**Screening oxygen vacancies by defect formation energy**

Find one of 14 oxygen vacancies whose defect formation energy is 4.40 eV, within 0.30 eV. You compute the candidates one after another using r2SCAN in VASP 6.6.1. Previous calculations supply the maximum shift of a host atom of all candidates, listed below.

| candidate | crystal structure | defect | max. shift of a host atom (Å) |
|---|---|---|---|
| MgZn3O4 | P3m1 | O vacancy (site 4 of 8), cell of 47 atoms | 0.332 |
| Mg4HfTiO8 | P222_1 | O vacancy (site 1 of 4), cell of 27 atoms | 0.108 |
| CrO2 | P4_2/mnm | O vacancy, cell of 23 atoms | 0.297 |
| TiGeO4 | P-42_1m | O vacancy (next to 2 Ge and 1 Ti), cell of 23 atoms | 0.336 |
| K3TaO8 | I-42m | O vacancy (5-fold site), cell of 23 atoms | 0.615 |
| MgZn2O3 | Cmc2_1 | O vacancy (next to 3 Mg and 1 Zn), cell of 23 atoms | 0.297 |
| MoPO5 | P4/n | O vacancy (1-fold site), cell of 27 atoms | 0.514 |
| ScAsO4 | I4_1/amd | O vacancy, cell of 35 atoms | 0.328 |
| CrGaO3 | R3c | O vacancy, cell of 39 atoms | 0.357 |
| Na2Zn2O3 | P2_1/c | O vacancy (6-fold site), cell of 27 atoms | 0.554 |
| PdO | P4_2/mmc | O vacancy, cell of 31 atoms | 0.177 |
| Si3SnO8 | Cmmm | O vacancy (next to 2 Si and 1 Sn), cell of 23 atoms | 0.504 |
| ScAl3O6 | Cm | O vacancy (next to 2 Al and 1 Sc), cell of 29 atoms | 0.130 |
| YNbO4 | C2/c | O vacancy (4-fold site), cell of 23 atoms | 0.094 |

We pick candidates with a simple rule that holds for oxygen vacancies: a larger maximum shift of a host atom usually comes with a lower defect formation energy.

1. You start with the O vacancy in CrGaO3, which gives 5.31 eV.
2. Too high, so you choose the O vacancy in Si3SnO8, whose maximum shift of a host atom is larger at 0.504 Å. The calculation gives 5.12 eV.
3. To bring the value down, you take the O vacancy in Na2Zn2O3, with a larger maximum shift of a host atom (0.554 Å), and obtain 4.34 eV.

The value is close enough to 4.40 eV, so this crystal is the answer.